At what biaxial strain in the (001) plane does the volume per atom of Mg2AlAgSe4 (I-42m) reach 25.356 Å³, to within 0.010 Å³? Calculations with PBEsol in VASP answer the question. The choice is limited, as the calculations can be carried out only at 0, +0.8, +1.6 and +2.4 %.

A first calculation at 0 % comes out at 25.098 Å³. So far the value is too low. Since stretching a crystal usually gives it more volume, the next setting to try is +1.6 %, which gives 25.282 Å³. The linear estimate from the two latest runs is about +2.24 %. Running at +2.4 %, the nearest possible setting, gives 25.352 Å³. Close enough to the target of 25.356 Å³, that result ends the search.